### Screening of crystals that contain copper by maximum zone-centre phonon frequency without LO shift

Which of 15 crystals that contain copper has a maximum zone-centre phonon frequency without LO shift of 649.87 cm⁻¹, within 10.00 cm⁻¹? Candidates were calculated one at a time with PET-OMat-S in UPET 0.3.1. For all candidates the mean atomic mass was known in advance:

```
candidate   structure  mean atomic mass (u)
NaCuSe         P4/nmm                 55.17
MnGaCuPt        F-43m                 95.82
CuAsTe2         P-4m2                 98.42
Ba2CuAuAs2      P-6m2                114.17
GaCuO2         Pna2_1                 41.32
Fe2Co3Cu3       P-4m2                 59.89
Co2NiCu4Ir     P4/mmm                 77.87
Al9CuAg2       P4/mmm                 43.51
CdCu3O4          P3m1                 45.88
Al5Cu5Ru2          R3                 54.56
MnCuPd2          Pmmm                 82.83
CuSbTe2          P3m1                110.13
NiCuRu           Fmm2                 74.44
Al2CuIr        P6_3mc                 77.43
Ga2TlCuTe4      I-42m                114.72
```

The candidates were ordered using earlier results for crystals that contain copper: in those, a higher mean atomic mass mostly meant a lower maximum zone-centre phonon frequency without LO shift.

The first candidate was Ba2CuAuAs2, with a maximum zone-centre phonon frequency without LO shift of 153.04 cm⁻¹.

Since the value fell short of the target, GaCuO2, with its lower mean atomic mass of 41.32 u, was taken next, giving 654.36 cm⁻¹.

This crystal met the target within the tolerance, so the search ended here.